# The strain along the line at right angles to a shortest lattice vector under uniaxial stress at which W2MoSe3S3 (single layer) reaches a chosen minimum direct gap

Using r2SCAN in VASP, we calculate the minimum direct gap of W2MoSe3S3 (single layer) at several values of the strain along the line at right angles to a shortest lattice vector under uniaxial stress until it reaches 1.59 eV, within 0.01 eV. Here the available settings are 0, +1.2, +2.4 and +3.6 %, and results exist for no others.

Starting at +1.2 %, the result is 1.66 eV. Since the result is too high and a single point gives no direction, a second run at +2.4 % is needed. It yields 1.59 eV. That is close enough to the target, and the search is complete after two runs.